**Search among crystals of space group P4/mmm for a wanted volume per atom**

The search covers 12 crystals of space group P4/mmm. Sought: a volume per atom of 12.3 Å³ within 0.3 Å³, calculated with PET-OMat-S in UPET, one candidate per run.

Known in advance for all candidates: the mean atomic mass.

```
candidate  mean atomic mass (u)
AlNi6Au                   72.01
FeCo                      57.39
Ba2YCu3O8                 48.73
MnAl2Fe                   41.19
TiAlCN                    25.22
FeCo3                     58.16
InPt5Pb                  185.35
Al5CoRu4                  59.81
Mn2Co5Ni                  57.90
La2CuAu                  134.58
Fe3Co                     56.62
Fe6CoGe                   58.33
```

Earlier results for crystals of space group P4/mmm show that a higher mean atomic mass mostly goes with a larger volume per atom. This guides the choice of the next candidate.

First candidate: Ba2YCu3O8, with a volume per atom of 12.8 Å³. Since the value is above the target, MnAl2Fe follows, with its lower mean atomic mass of 41.19 u. It gives 12.3 Å³. The target was 12.3 Å³, and this crystal meets it. Search stopped after two runs.